## Determination of the strain along [1-100] under uniaxial stress at which Mo4Te7Se (P3m1) attains a prescribed uniaxial stress

For Mo4Te7Se (P3m1), the strain along [1-100] under uniaxial stress is sought at which the uniaxial stress amounts to 1.199 GPa, with a tolerance of 0.100 GPa. Calculations with rev-vdW-DF2 in Quantum ESPRESSO 7.5 serve to find it. The settings open to calculation are restricted to -1, -0.5, +0.5 and +1 %.

A value of -0.617 GPa results from the first run, at -0.5 %. Because the current result is too low and more stretching needs more tensile stress, the search proceeds to +0.5 %. The value found there is 0.578 GPa. If the last two runs are joined by a straight line, the target is reached at about +1.02 %. The nearest setting that can be used is +1 %, where the value is 1.152 GPa. This is within the tolerance, and the search ends.